To identify which of 12 crystals that contain antimony has a mean nearest-neighbour distance of 2.7705 Å within 0.0400 Å, we calculate the candidates one at a time with MACE-MPA-0 in MACE.

The following table gives the mean atomic mass of each candidate, available before the search.

| candidate | structure | mean atomic mass (u) |
|---|---|---|
| GaIn2Tl2Sb5 | Imm2 | 131.7 |
| Ga4Sb3P | Amm2 | 84.4 |
| Al2In2SbP3 | Pm | 62.3 |
| Ag6SbPSe6 | R3 | 91.0 |
| B4SbAsP2 | Pmm2 | 37.7 |
| BiSbTe3 | C2/m | 142.7 |
| Ba4Sb3 | I-43d | 130.7 |
| B3SbAs2 | Imm2 | 50.7 |
| ZnCdSn2Sb4 | Aem2 | 112.8 |
| Li2TaSbO6 | P4/m | 41.3 |
| TbNiSb | half-Heusler | 113.1 |
| Cd4B3SbO10 | Cm | 42.4 |

In earlier results for crystals that contain antimony, the mean nearest-neighbour distance is mostly larger where the mean atomic mass is higher. This guides which candidate we examine next.

1. The first candidate, Ag6SbPSe6, gives 2.5406 Å.
2. The value falls short of the target, and we choose ZnCdSn2Sb4, whose mean atomic mass is higher at 112.8 u. It gives 2.7237 Å.
3. The last two results place the target at a mean atomic mass of about 118.4 u on a straight line. Nearest among the remaining crystals is TbNiSb (113.1 u), which gave 2.7628 Å.

This crystal meets the requirement, and no further candidates need checking.